Among 9 selenium-doped crystals, the aim is a substitution energy of 3.699 eV within 0.200 eV. Candidates are calculated one after another with PBEsol in Quantum ESPRESSO. The table below lists the change in volume per atom of each candidate, taken from earlier calculations.

| candidate | crystal structure | defect | change in volume (%) |
|---|---|---|---|
| Sr2AsF | P4/mmm | Se-doped, −3% biaxial strain in the (001) plane, cell of 32 atoms | -0.16 |
| Pb2TeS | R-3m | Se-doped, cell of 28 atoms | 0.72 |
| Zr3HfSi4S4 | I4mm | Se-doped, cell of 24 atoms | 1.07 |
| KCl | rock salt | Se-doped, cell of 32 atoms | 1.41 |
| Rb2Te | antifluorite | Se-doped, cell of 24 atoms | -2.09 |
| Cu4BrCl3 | P3m1 | Se-doped, cell of 32 atoms | 0.83 |
| Na3ClO | Pm-3m | Se-doped, cell of 40 atoms | 0.53 |
| KCu4S3 | P4/mmm | Se-doped, cell of 32 atoms | 1.01 |
| HfN | rock salt | Se-doped, cell of 32 atoms | 4.37 |

For selenium-doped crystals, earlier results point to a trend: a larger change in volume per atom mostly comes with a higher substitution energy. The choice of candidates follows it.

For Se-doped Cu4BrCl3, the first candidate, the result is 0.649 eV. Since the result is too low, the next candidate has a larger change in volume per atom. Se-doped HfN, with 4.37 %, gives 5.208 eV. With the value above the target, Se-doped KCl is tried next for its smaller change in volume per atom of 1.41 %. The result is 3.619 eV. That is close enough to 3.699 eV, so the search stops after three runs.